Setting the density of Ir (fcc) by varying the share of Ir replaced by Cu

Which share of Ir replaced by Cu gives Ir (fcc) a density of 16.33 g/cm³, within 0.70 g/cm³? We address this with PET-OMat-S calculations in UPET. Calculations are available only at 0, 25, 50, 75 and 100 %.

At 0 %, the first calculation yields 21.99 g/cm³. The opening run, at an extreme setting, returns too high a value. This leaves settings on one side only. With 25 %, the result is 18.84 g/cm³. A linear estimate from the last two runs points to about 45 %. We run the closest available setting, 50 %. This yields 15.89 g/cm³. The target, 16.33 g/cm³, is thus met within the tolerance. In total the search took three runs.